This memo covers a search through 8 crystals that contain zinc for a net spin moment per atom of 0.282 μB, with a tolerance of 0.040 μB. I run PBE calculations in GPAW on one candidate at a time. I collected the density of states at the Fermi level of the candidates from earlier calculations in the following table.

| candidate | structure | DOS at the Fermi level (states/eV per atom) |
|---|---|---|
| Zn2FeRu3Ge2 | I4mm | 0.82 |
| ZnCuO2 | P3m1 | 0.70 |
| Zn2FeRu3Si2 | I4mm | 0.81 |
| ZnCrAlFe | P4mm | 0.57 |
| ZnCrInFe | P4mm | 0.47 |
| ZnFeCoSi | F-43m | 1.21 |
| MgZn2CuO4 | P-42m | 0.78 |
| ZnCrGaFe | P4mm | 0.48 |

Earlier results for crystals that contain zinc show that those with a higher density of states at the Fermi level mostly have a smaller net spin moment per atom. This relation guides the choice among the candidates.

For ZnCrGaFe, the first candidate, I get 1.230 μB.

Since the result is above the target, I picked a crystal with a higher density of states at the Fermi level: Zn2FeRu3Ge2, at 0.82 states/eV per atom. It gives 0.308 μB.

That is within tolerance of the target, so this is the crystal the search was for.